Which of these 8 crystals of space group P-3m1 has a minimum direct gap of 0.597 eV, within 0.060 eV? I calculated the minimum direct gap one candidate at a time with r2SCAN+rVV10 in VASP.

Earlier calculations give the mean nearest-neighbour distance of every candidate, listed below.

```
candidate  mean nearest-neighbour distance (Å)
Ge2Sb2S5                                  2.67
Cs2PtC2                                   2.22
Ge2P2Te5                                  2.84
In2Pb2Se5                                 2.86
GeBi4Te6S                                 3.02
CdGe2Cl6                                  2.66
BaMg2As2                                  2.83
WMoTeSe3                                  2.57
```

For crystals of space group P-3m1, previous results show the minimum direct gap is mostly smaller where the mean nearest-neighbour distance is larger. We use this to pick the next candidate. Starting with WMoTeSe3, the calculated minimum direct gap is 1.161 eV. Too high. Going to a larger mean nearest-neighbour distance, I picked Ge2Sb2S5 (2.67 Å), which gives 0.550 eV. So this crystal is the one, and no further candidates need checking.